Our target is a volume per atom of 17.1 Å³, with a tolerance of 0.5 Å³. The candidates are 10 crystals of space group P1. We compute their volumes per atom one by one with PBEsol in VASP 6.6.1. Each candidate's mean atomic mass is given below. These values are known before the search begins.

| candidate | mean atomic mass (u) |
|---|---|
| ZrTi3O8 | 30.2 |
| Si2Bi3PO14 | 46.9 |
| Ga4SbAs2P | 72.7 |
| Mg2Ag4Ge2Te5S3 | 85.0 |
| InCuSeS | 72.3 |
| Rb8SiGeO8 | 50.7 |
| Al2Ga3InN6 | 38.5 |
| Cu3AgGe2S6 | 53.0 |
| Nb4AsP3O16 | 33.1 |
| K3Ba2NaSn2O8 | 48.8 |

We can use a trend found in earlier results for crystals of space group P1. In these crystals, the volume per atom is mostly larger where the mean atomic mass is higher. That guides our choice.

Step 1: calculate Si2Bi3PO14. The result is 12.9 Å³. This is too low. So we choose a crystal with a higher mean atomic mass: Cu3AgGe2S6, with 53.0 u. It gives 18.8 Å³. A straight line through the last two results puts the target at a mean atomic mass of about 51.2 u. Of the remaining crystals, Rb8SiGeO8 comes nearest, with 50.7 u. It gives 20.4 Å³. With Rb8SiGeO8, the search took a step backwards. The mean atomic mass is evidently not the only influence. We keep searching. We are above the target. We therefore move to a lower mean atomic mass. The candidate K3Ba2NaSn2O8 has 48.8 u and gives 17.0 Å³. The result agrees with the target 17.1 Å³ within the tolerance. The search ends with this crystal after four runs.